Which of 8 crystals of space group Pm-3m has a volume per atom of 14.47 Å³, within 0.50 Å³? To answer this, MACE-MPA-0 calculations are run in MACE 0.3.16 on one candidate after another.

The mean atomic mass of every candidate is already known and is listed in the following table.

\begin{tabular}{lr}
\hline
candidate & mean atomic mass (u) \\
\hline
Nb4CN3 & 53.21 \\
BaCd3S4 & 75.35 \\
CdNi3P & 63.89 \\
Sc3BBi & 70.93 \\
GdNi3B & 68.83 \\
Er3InN & 126.12 \\
Sn3PbTe4 & 134.22 \\
GaCo3N & 52.11 \\
\hline
\end{tabular}

For crystals of space group Pm-3m, it is known from earlier results that the mean atomic mass and the volume per atom mostly rise together: those with a higher mean atomic mass tend to have a larger volume per atom. This served as a guide in choosing. Starting with Er3InN, the calculated volume per atom is 21.74 Å³. With the result too high, BaCd3S4 is chosen next for its lower mean atomic mass of 75.35 u. It gives 24.52 Å³. With BaCd3S4, the result moved in the direction opposite to the one suggested by the mean atomic mass. The rule of thumb is thus only approximate, and the search proceeds. With the result too high, GaCo3N is chosen next for its lower mean atomic mass of 52.11 u. It gives 10.54 Å³. The last two results define a straight line that reaches the target at a mean atomic mass of about 58.64 u. Of the candidates not yet calculated, CdNi3P (63.89 u) is closest, and its result is 14.74 Å³. This crystal therefore meets the target of 14.47 Å³, and no further candidates need to be examined.